At what pressure does the density of PtSiSnC (R3m) come to 10.18 g/cm³, within 0.04 g/cm³? To find out, calculations were run with LDA in GPAW. Calculations are available only at the settings 0, 4, 8 and 16 GPa.

A first calculation at 0 GPa gives a value of 9.94 g/cm³.
At this stage the value was too low. It is known that pressure raises the density. The search therefore turned to 4 GPa, and the result was 10.18 g/cm³.
This is close enough to the target of 10.18 g/cm³, and the search stops.